## Finding the biaxial strain in its plane that gives PtSnS4 (single layer) its wanted film height

This search asks at which biaxial strain in its plane PtSnS4 (single layer) reaches a film height of 2.812 Å, within 0.005 Å. VASP with PBE supplies the values. The available runs use -1, 0, +1 and +2 %, and nothing lies in between.

The search begins at +2 %, which gives 2.746 Å. The search starts at the end of the available range, but the value there is too low. As a result, every remaining candidate lies on one side, and +1 % comes next. It yields 2.778 Å. A linear estimate from the last two runs puts the target near −0.1 %. We run the nearest available setting, 0 %, and obtain 2.810 Å. This meets the target of 2.812 Å within the tolerance, after three runs in total.

The next table sums up the runs in the order in which the text describes them.

| strain (%) | height (Å) |
|---|---|
| 2 | 2.746 |
| 1 | 2.778 |
| 0 | 2.810 |